Calculations with LDA in GPAW were made to find at which strain along the line at right angles to a shortest lattice vector under uniaxial stress the mean nearest-neighbour distance of Ti2Se3S (single layer) would come to 2.438 Å, with a tolerance of 0.001 Å. Calculations could be performed at -1.5, -0.75, 0, +0.75 and +1.5 %, and at these settings alone.

At 0 %, the first calculation yielded 2.441 Å. The value obtained so far was too high. Since stretching a crystal usually moves its atoms apart, the next run used -1.5 %, which gave 2.435 Å.

A linear estimate from the last two runs placed the target near -0.75 %. The run was made at the nearest available setting, -0.75 %, and gave 2.438 Å. Since the value was within the tolerance, the search concluded, having required three runs in all.

The runs described above are listed in the table below in the order in which they were carried out.

```
strain (%)  mean nearest-neighbour distance (Å)
0                                         2.441
-1.5                                      2.435
-0.75                                     2.438
```